We want the share of F replaced by H at which K3TeF (Pm-3m) has a density of 2.729 g/cm³, within 0.020 g/cm³. The calculations for this are done with PET-MAD-S 1.6 in UPET. One practical point before we go on: calculations can be done only at 0, 33.3, 66.7 and 100 %.

The first run, at 66.7 %, gives 2.834 g/cm³.

Since the value is too high and we do not yet know which way to go, we add a run at 33.3 %, which gives 2.945 g/cm³.

A linear estimate based on the last two runs points to about 98 %. At 100 %, the nearest available setting, the result is 2.727 g/cm³.

This falls within the tolerance, so the search is finished.

To sum up, this table shows each run we made, in the same order as in the text.

\begin{tabular}{lr}
\hline
share replaced (\%) & density (g/cm³) \\
\hline
66.7 & 2.834 \\
33.3 & 2.945 \\
100 & 2.727 \\
\hline
\end{tabular}